Finding the pressure that gives ScAl3O6 (P-3m1) its target minimum direct gap

We want the pressure at which the minimum direct gap of ScAl3O6 (P-3m1) comes to 6.0 eV, give or take 0.1 eV. Calculations with HSE06 in VASP 6.6.1 should tell us. The crystal structures had been relaxed beforehand with PBE. The choice is restricted to the settings we can actually run, which are 0, 4, 8 and 12 GPa.

Starting point: 0 GPa, which gives 5.8 eV.

The starting run used an end-of-range setting, and the result undershot. Only one side is left to try, so 4 GPa comes next, with a result of 6.0 eV. Close enough to the target of 6.0 eV, so we are done after two runs.